This section determines the number of layers required for HfSe2 (P6_3/mmc) to reach an electron affinity of 5.46 eV within 0.01 eV. All runs were performed in VASP at the PBE+D3(BJ) level. Of all conceivable settings, runs are possible only at 1, 2, 3 and 4 layers.

Starting at 3 layers gave 5.61 eV. Being above the target, this value calls for a second run to show which way to go. At 4 layers, 5.63 eV was obtained.

As the value moved away from the target, a setting on the opposite side, 2 layers, was tried next, yielding 5.56 eV. This moved towards the target without reaching it. Continuing in the same direction, 1 layer gave 5.46 eV. The target of 5.46 eV is thereby met within the tolerance, and the search was stopped.